Which of 14 crystals of space group P3m1 has a volume per atom of 9.6 Å³, within 0.7 Å³? We calculate the volume per atom for one candidate at a time, using LDA in SIESTA 5.4.2.

Below is the known mean atomic mass for each candidate.

```json
[
  {"candidate": "MgSnN2", "mean atomic mass (u)": 42.8},
  {"candidate": "GaB2AsN2", "mean atomic mass (u)": 32.4},
  {"candidate": "B3SbAs2", "mean atomic mass (u)": 50.7},
  {"candidate": "Zn2SeS", "mean atomic mass (u)": 60.4},
  {"candidate": "TiSnTe4", "mean atomic mass (u)": 112.8},
  {"candidate": "Ga5SbTe7Se2", "mean atomic mass (u)": 101.4},
  {"candidate": "ZrHfTiN3", "mean atomic mass (u)": 59.9},
  {"candidate": "ReMoSe3S", "mean atomic mass (u)": 91.9},
  {"candidate": "ReWSe2S2", "mean atomic mass (u)": 98.7},
  {"candidate": "In4TeSe2S", "mean atomic mass (u)": 97.1},
  {"candidate": "ScInBN3", "mean atomic mass (u)": 35.4},
  {"candidate": "Tl8TeSe4S3", "mean atomic mass (u)": 135.9},
  {"candidate": "Mg5Hg3SeS7", "mean atomic mass (u)": 64.2},
  {"candidate": "WMo2SnTe8", "mean atomic mass (u)": 126.3}
]
```

Earlier results for crystals of space group P3m1 show a trend. Those with a higher mean atomic mass mostly have a larger volume per atom. I used this to choose the next candidate.

Our first candidate is ReWSe2S2, with a calculated volume per atom of 17.8 Å³. The result is above the target. The next candidate should have a lower mean atomic mass. We choose ZrHfTiN3, at 59.9 u. It gives 10.7 Å³. A linear estimate from the last two results gives a mean atomic mass of about 53.9 u. B3SbAs2 is the closest of the remaining candidates, with 50.7 u. It gives 15.0 Å³. For B3SbAs2, the result went the wrong way. The rule of thumb does not hold here. The mean atomic mass alone does not decide the result. The search goes on. Since the result is too high, we look for a lower mean atomic mass. GaB2AsN2 has 32.4 u. Its result is 10.2 Å³. This is within the tolerance. So this crystal is the one, found after four runs.